**Finding the biaxial strain in the (010) plane at which MnCdSe2 (C2/m) reaches the wanted volume per atom**

Using PBEsol in Quantum ESPRESSO 7.5, we search for the biaxial strain in the (010) plane at which the volume per atom of MnCdSe2 (C2/m) equals 20.664 Å³ within 0.020 Å³. Calculations can be run at -1, -0.5, 0, +0.5 and +1 % and at no other settings.

At 0 %, the first run gives 20.743 Å³. So far the result is too high, and stretching a crystal usually gives it more volume. The search therefore moves to −1 %, giving 20.551 Å³. The last two runs, joined by a straight line, point to about −0.41 %. The nearest setting available is −0.5 %, which gives 20.656 Å³. That lies within tolerance of the target of 20.664 Å³. The search ends after three runs.